Using CP2K 2026.2 with PBE, we looked for the pressure at which Sr2FeI6 (Fm-3m) attains a minimum direct gap of 0.61 eV, accepting results within 0.01 eV. Structural relaxation was carried out separately, with LDA, ahead of these calculations. Runs are available at 0, 2, 4 and 6 GPa and at no other settings.

A first run at 0 GPa returns 0.67 eV.

Because the first run was already at a limit of the range and came out too high, the remaining choices all fall on one side. 4 GPa was next in line and produced 0.60 eV. This meets the target of 0.61 eV within the tolerance, which concludes the search.